The aim is to find the biaxial strain in the (001) plane for which Ti3CN2 (Immm) has a volume per atom of 9.451 Å³, with a tolerance of 0.020 Å³. Each run is a calculation with PBE in VASP 6.6.1. Results can be looked up for the settings -2.4, -1.6, -0.8 and 0 %, but not for any intermediate setting.

The search begins with a run at 0 %. The result is 9.778 Å³.
We know that stretching a crystal usually gives it more volume. With the value too high, the next run uses -1.6 % and gives 9.552 Å³.
The last two runs, joined by a straight line, point to about -2.32 %. The nearest available setting is -2.4 %. It gives 9.442 Å³.
At -2.4 % we get 9.442 Å³, which is close enough to 9.451 Å³. The search is finished after three runs.